**Finding the biaxial strain in the (111) plane at which BN (zinc blende) reaches the wanted Poisson's ratio**

This report tracks a search for the biaxial strain in the (111) plane that brings the Poisson's ratio of BN (zinc blende) to 0.1138 within 0.0020, using PBEsol in Quantum ESPRESSO 7.5. At present, runs can be done only at -2, -1, 0, +1 and +2 %.

We start at 0 % and obtain 0.1231. The value is too high, but a single run cannot tell which way to move. At -2 % we get 0.1421. A linear estimate from the last two runs puts the target near +1.0 %. We run at +1 %, the closest available setting, and get 0.1132. This is within tolerance of the target, so the search ends.

Summary of all runs so far, in the order they were made:

<table>
<tr><th>strain (%)</th><th>Poisson's ratio</th></tr>
<tr><td>0</td><td>0.1231</td></tr>
<tr><td>-2</td><td>0.1421</td></tr>
<tr><td>1</td><td>0.1132</td></tr>
</table>